## Search over biaxial strain in the (0001) plane for a target volume per atom of HfSe2 (R-3m)

The task is to find the biaxial strain in the (0001) plane at which the volume per atom of HfSe2 (R-3m) reaches 25.0 Å³, within 0.1 Å³. This is determined by calculations with rev-vdW-DF2 in VASP 6.6.1. Runs are limited to -3, -1.5, 0, +1.5 and +3 %.

The first run, at 0 %, gives 25.6 Å³.

Given that the present value is too high and that stretching a crystal usually gives it more volume, the appropriate next setting is -1.5 %. It gives 25.0 Å³.

The deviation from the target is within the tolerance, which ends the search.